This memo reports a search for the biaxial strain in the (001) plane at which YGa3 (Cu3Au type) has a mean nearest-neighbour distance of 2.94 Å, to within 0.01 Å. All runs use r2SCAN in VASP 6.6.1. Runs are available only at -3, -2, -1 and 0 %.

Starting at 0 % yields 3.00 Å. The value so far is too high. Since stretching a crystal usually moves its atoms apart, the next run moves to -1 %, which gives 2.97 Å. On a linear estimate the target lies at about -2.0 %. Running at the nearest available setting, -2 %, yields 2.94 Å. The result meets the target (2.94 Å) within tolerance. Search complete.